The search covers 9 point defects in crystals that contain arsenic. Target: a substitution energy of 1.189 eV, tolerance 0.070 eV. Each candidate is calculated separately with PBE+D3(BJ) in CP2K 2026.2. Known changes in volume per atom of the candidates, from earlier calculations, are as follows.

```
candidate	crystal structure	defect	change in volume (%)
GaAlAs2	P-4m2	Sn-doped, +2% biaxial strain in the (001) plane, cell of 32 atoms	1.272
Ga3Sb2As	Imm2	In-doped, cell of 30 atoms	1.336
RbSr3AsSe2	P4/mmm	Te-doped, cell of 28 atoms	1.491
Ga3SbAs2	I-4m2	In-doped, cell of 30 atoms	1.450
Al4AsP3	R3m	Sb-doped, cell of 32 atoms	1.611
Ga3In3As4P2	C222	C-doped, cell of 24 atoms	-3.795
GaIn2AsP2	P3m1	Zn-doped, cell of 24 atoms	-0.355
Ca2AsCl	P3m1	Se-doped, cell of 36 atoms	-0.198
Al2SbAs	P-4m2	Ge-doped, cell of 32 atoms	0.672
```

Guide for point defects in crystals that contain arsenic: a larger change in volume per atom mostly means a lower substitution energy, according to earlier results. First run: Sn-doped GaAlAs2, giving 1.520 eV. The result is above the target, so the next candidate has a larger change in volume per atom: Sb-doped Al4AsP3, at 1.611 %. It gives 1.177 eV. This crystal is the one sought. The search is complete.